Finding the biaxial strain in the (10-10) plane at which AlGa2As3 (P3m1) reaches a target maximum zone-centre phonon frequency without LO shift

At which biaxial strain in the (10-10) plane does the maximum zone-centre phonon frequency without LO shift of AlGa2As3 (P3m1) come to 368.6 cm⁻¹, within 1.0 cm⁻¹? This is determined with PBE in GPAW 26.7.0. The accessible settings are limited to -2.4, -1.6, -0.8 and 0 %.

We start at 0 %, which gives 353.8 cm⁻¹. The first run used an extreme setting and gave a value below the target, so only settings on one side remain. The next is −1.6 %, which gives 365.5 cm⁻¹. Since the last step fell short, the run at −2.4 %, further in the same direction, follows and gives 371.3 cm⁻¹. No setting meets the tolerance. The target 368.6 cm⁻¹ lies between the results for the neighbouring settings −2.4 % and −1.6 %, and neither is close enough. The closest is −2.4 %, with 371.3 cm⁻¹. Linear interpolation reaches the target at about −2.03 %.